# Reaching a target volume per atom in AlGaIn2P4 (R3m) by adjusting the biaxial strain in the (0001) plane

The question here is at which biaxial strain in the (0001) plane the volume per atom of AlGaIn2P4 (R3m) reaches 22.82 Å³, within 0.05 Å³. We answer it with r2SCAN calculations in VASP. The available settings are limited to -1.6, -0.8, 0, +0.8 and +1.6 %.

Our first try is at 0 %, which gives 22.98 Å³. Our current value is too high, and stretching a crystal usually gives it more volume. The search therefore moves to -0.8 %, which gives 22.71 Å³. The target of 22.82 Å³ sits between the results for -0.8 % and 0 %, two neighbouring settings, but neither comes within the tolerance. The search therefore ends with no setting found. The closer result belongs to -0.8 % at 22.71 Å³, and a straight line between the two gives about -0.47 % as the point where the target would be met.